## Locating a chosen volume per atom within crystals that contain beryllium

This section describes how I searched 13 crystals that contain beryllium for a volume per atom of 24.6 Å³ (within 0.6 Å³), computing the volume per atom for each candidate in turn with PBE in Quantum ESPRESSO.

Each candidate's mean atomic mass is known in advance, as shown in the table below.

```
candidate           mean atomic mass (u)
BeSe (zinc blende)                 43.99
Sc3BePS4 (P-43m)                   33.68
LiBeP (P4/nmm)                     15.64
BaBeS4 (P2_1/c)                    45.76
BeCu4O6 (R-3m)                     32.65
BeCd2HgTe4 (Pm)                   118.10
ZnBe10CdO12 (P1)                   19.16
La2Be3As4 (P-6m2)                  67.17
BeAu4Se6 (R-3m)                   115.52
YBe2N2Cl (P-6m2)                   28.40
BePd (CsCl type)                   57.72
CsBe2BO3F2 (R32)                   27.53
Be6BiAsP2 (Fmm2)                   39.99
```

For crystals that contain beryllium, earlier calculations show that the volume per atom mostly rises with the mean atomic mass: a higher mean atomic mass usually comes with a larger volume per atom. This guided my choice. The volume per atom of BeSe, the first candidate, is 17.3 Å³. Since the result falls short of the target, the next candidate has a higher mean atomic mass. I took BePd (57.72 u) and obtained 11.3 Å³. The result of BePd departs from the expected trend and moves away from the target, so more than the mean atomic mass is involved. The search went on. To raise the result, I turned to BeCd2HgTe4, which has a higher mean atomic mass of 118.10 u. Its result is 32.6 Å³. Because this is too high, I picked La2Be3As4 next, with a lower mean atomic mass (67.17 u). The calculation yields 24.5 Å³. This crystal is therefore the one I was looking for.